This section determines, by WC calculations in PySCF, the thickness of a film with (10-10) faces that brings the electron affinity of InSb (wurtzite) to 4.019 eV with a tolerance of 0.020 eV. The crystal structures were relaxed beforehand with PBE, a different method from the one used for the values here. The set of permitted settings is limited to 4, 8.1, 12.1 and 16.2 Å, and any run must use one of these.

Run one is made at 16.2 Å and gives 4.184 eV. Next is 12.1 Å, which gives 4.022 eV. It was chosen because the first run, at an extreme of the range, gave a value above the target, so only one side of the range was left to search. That lies within tolerance of the target of 4.019 eV, and the search stops after two runs.